The task is to find, among 9 crystals of two elements, one with an effective hole mass of 0.363 mₑ to within 0.010 mₑ. Candidates are calculated one by one with optB88-vdW in VASP.

The table below lists the band gap for each candidate, taken from earlier calculations.

<table>
<tr><th>candidate</th><th>structure</th><th>band gap (eV)</th></tr>
<tr><td>AlSb</td><td>zinc blende</td><td>1.24</td></tr>
<tr><td>ZnS</td><td>zinc blende</td><td>1.97</td></tr>
<tr><td>Si3Ge2</td><td>R-3m</td><td>0.64</td></tr>
<tr><td>TiO2</td><td>I4_1/amd</td><td>2.04</td></tr>
<tr><td>HfSe2</td><td>CdI2 type</td><td>0.47</td></tr>
<tr><td>GaN</td><td>wurtzite</td><td>1.76</td></tr>
<tr><td>CaSe</td><td>rock salt</td><td>2.07</td></tr>
<tr><td>CaS</td><td>rock salt</td><td>2.36</td></tr>
<tr><td>MgS</td><td>rock salt</td><td>2.82</td></tr>
</table>

For crystals of two elements, earlier calculations indicate that the effective hole mass is mostly larger where the band gap is larger. The selection of candidates follows this trend.

Starting with HfSe2, one obtains 0.296 mₑ. The result falls short of the target. The next candidate is therefore Si3Ge2, whose band gap is larger at 0.64 eV, and it yields 0.146 mₑ. Contrary to the rule of thumb, Si3Ge2 lies further from the target, which shows that the band gap is not all that counts. With the result below the target, AlSb follows, having a band gap of 1.24 eV, which is larger. Its result is 0.164 mₑ. With the result below the target, ZnS follows, having a band gap of 1.97 eV, which is larger. Its result is 0.358 mₑ. As the value meets the target of 0.363 mₑ within the tolerance, the search ends with this crystal.